### The biaxial strain in the (001) plane at which AlIn3N4 (Pc) reaches a target band gap

The question here is which biaxial strain in the (001) plane gives AlIn3N4 (Pc) a band gap of 0.600 eV, within 0.010 eV. We calculate the band gap with r2SCAN, using VASP 6.6.1. For this question, the available settings are -1, 0, +1 and +2 %, and we cannot compute any values in between.

The first run, at 0 %, gives 0.820 eV.
The value lies above the target. Since a single run does not tell us the direction, we try +2 % next and obtain 0.593 eV.
This lies within the tolerance of the target, so the search ends after two runs.
Interpolation between the runs places the exact value of 0.600 eV at about +1.94 %.